There are 8 films with (10-10) faces to choose from. We look for one with a surface energy of 1.936 J/m², within 0.070 J/m², calculating one candidate at a time with PBEsol in GPAW.

Previous calculations supply the mean nearest-neighbour distance for all candidates. They are listed below.

| candidate | crystal structure | film | mean nearest-neighbour distance (Å) |
|---|---|---|---|
| AlCo(10-10) | R-3m | 5.4 Å | 2.377 |
| In(10-10) | hcp | 11.6 Å | 3.214 |
| Al2Cu(10-10) | CdI2 type | 4.9 Å | 2.433 |
| BaTaS3(10-10) | P6_3/mmc | 5.9 Å | 2.602 |
| Al3Pt2(10-10) | P-3m1 | 7.3 Å | 2.468 |
| CrFeTe2(10-10) | P-3m1 | 6.9 Å | 2.578 |
| KAgBr2(10-10) | P-3m1 | 14.7 Å | 2.901 |
| SrAs(10-10) | P-62m | 7.1 Å | 2.800 |

Among films with (10-10) faces, a larger mean nearest-neighbour distance has in earlier results mostly gone together with a lower surface energy. The search draws on this tendency.

The first candidate is KAgBr2(10-10). Its surface energy comes out as 0.136 J/m². Too low a result points to a crystal with a smaller mean nearest-neighbour distance. The choice is AlCo(10-10), with 2.377 Å. It yields 1.956 J/m². The result falls within the tolerance around the target. This crystal is therefore the one looked for, found after two runs.